For Mg3ZnO4 (I4/mmm), the biaxial strain in the (001) plane giving a density of 4.483 g/cm³, within 0.010 g/cm³, is located through PET-OMAD-S+D3(BJ) calculations in UPET 0.3.1. The available settings are limited to 0, +1.2, +2.4 and +3.6 %. No other values can be run.

A first calculation at 0 % yields 4.544 g/cm³. The value is too high. Since stretching a crystal usually lowers its density, the next run uses +2.4 %, which gives 4.408 g/cm³. The last two runs, joined by a straight line, meet the target at roughly +1.1 %. The next run is at +1.2 %: 4.476 g/cm³. The target is met within the tolerance, which ends the search.

The following table summarizes each run in the sequence in which it was carried out.

| strain (%) | density (g/cm³) |
|---|---|
| 0 | 4.544 |
| 2.4 | 4.408 |
| 1.2 | 4.476 |